**Screening films with (11-20) faces by ionisation energy**

Search among 12 films with (11-20) faces for an ionisation energy of 5.1 eV, within 0.1 eV. Each candidate is calculated separately with HSE06@PBE, using GPAW. The crystal structures had been relaxed with PBE beforehand.

For each candidate, the band gap is already available from previous calculations:

```
candidate          crystal structure                    film  band gap (eV)
Mg2PBr(11-20)                    R3m                  16.9 Å          1.591
SiGe3(11-20)                     R3m         6.0 Å, H-capped          2.007
AlGaSbP(11-20)                     –  8 Å, Sb at the surface          1.739
Al2GaSb3(11-20)                 P3m1                   8.8 Å          1.284
PbSb2O6(11-20)                 P-31m                   5.4 Å          3.943
ZnSe(11-20)                 wurtzite                   8.1 Å          2.994
GeSn2Te2Se(11-20)               P3m1                   6.5 Å          0.900
Al2SbAs(11-20)                   R3m                  10.6 Å          1.109
Li2WGeO6(11-20)                  R-3                  10.1 Å          3.945
AlGa2As3(11-20)                 P3m1                   8.1 Å          1.737
BiSb(11-20)                        –  9 Å, Sb at the surface          0.380
Mg2SeS(11-20)                   P3m1                  10.4 Å          3.927
```

Among films with (11-20) faces, a larger band gap has mostly gone with a higher ionisation energy in earlier results. The search uses this as a guide.

1. First candidate: Mg2SeS(11-20), with 6.9 eV.
2. Since the value exceeds the target, we move to a smaller band gap and take AlGaSbP(11-20), whose band gap is 1.739 eV. The result is 5.4 eV.
3. The linear estimate from the last two results is a band gap of about 1.301 eV. The closest remaining candidate is Al2GaSb3(11-20), at 1.284 eV, which gives 5.1 eV.

This is the crystal that was looked for. The search took three runs.